# The density of crystals of space group Amm2 and a search for a target value

There are 10 crystals of space group Amm2 to choose from, and the one wanted has a density of 5.722 g/cm³, to within 0.100 g/cm³. Its density is found by calculations with r2SCAN in VASP 6.6.1, done for one candidate after another.

For every candidate, the mean atomic mass is already available, as shown below.

\begin{tabular}{lr}
\hline
candidate & mean atomic mass (u) \\
\hline
Al2In2SbAs3 & 78.8 \\
CaSnO3 & 41.4 \\
Sc2Zr4GaTe2 & 86.6 \\
Sr2HfTiO6 & 49.8 \\
Ga4Ag3 & 86.1 \\
SiGe6Pb & 83.9 \\
ZnSnAs2 & 83.5 \\
MgZnCd2Se4 & 78.8 \\
Ru2W3Mo & 141.6 \\
Sr4Bi2PN & 101.7 \\
\hline
\end{tabular}

Among crystals of space group Amm2, a higher mean atomic mass has mostly been found together with a higher density in earlier results, so this helped decide which candidate to try next.

1. The search starts with MgZnCd2Se4, which gives 4.925 g/cm³.
2. The value is too low. The next choice is therefore Ga4Ag3, which has a higher mean atomic mass of 86.1 u, and its result is 8.083 g/cm³.
3. This is too high, so the next candidate has a lower mean atomic mass: ZnSnAs2, with 83.5 u. It gives 5.460 g/cm³.
4. The result lies below the target, so SiGe6Pb is tried next, as its mean atomic mass is higher (83.9 u). It gives 5.685 g/cm³.

This is within the tolerance of the target, so this crystal is the one that was looked for.